**Screening crystals that contain tellurium for a wanted density of states near the Fermi level**

Among 10 crystals that contain tellurium, which one has a density of states near the Fermi level of 0.57 states/eV per atom, within 0.02 states/eV per atom? We calculate the density of states near the Fermi level one candidate at a time with vdW-DF3-opt1 in Quantum ESPRESSO.

To start with, this is the volume per atom of each candidate from earlier calculations:

```json
[
  {"candidate": "Cu3SbTe4", "structure": "I-42m", "volume per atom (Å³)": 27.7},
  {"candidate": "Ge2Sb2Te5", "structure": "P-3m1", "volume per atom (Å³)": 29.7},
  {"candidate": "TiTe2", "structure": "CdI2 type", "volume per atom (Å³)": 26.1},
  {"candidate": "TiTe2", "structure": "P6_3/mmc", "volume per atom (Å³)": 27.0},
  {"candidate": "CdSn4Te5", "structure": "I4", "volume per atom (Å³)": 30.9},
  {"candidate": "PdTe", "structure": "NiAs type", "volume per atom (Å³)": 21.4},
  {"candidate": "PtTe", "structure": "NiAs type", "volume per atom (Å³)": 21.9},
  {"candidate": "Cd2TeSe", "structure": "P4/nmm", "volume per atom (Å³)": 25.0},
  {"candidate": "In2Ge2Te5", "structure": "P-3m1", "volume per atom (Å³)": 28.8},
  {"candidate": "Sc2GeTe", "structure": "R-3m", "volume per atom (Å³)": 22.6}
]
```

For crystals that contain tellurium, earlier results show that the volume per atom and the density of states near the Fermi level mostly move in opposite directions, with a larger volume per atom going along with a lower density of states near the Fermi level, and that guides the search.

First up is In2Ge2Te5, which gives 0.27 states/eV per atom. The value is too low. The next choice is therefore PtTe, which has a smaller volume per atom of 21.9 Å³, and its result is 0.57 states/eV per atom. So the search stops here, since this crystal is the one we were after, found after two runs.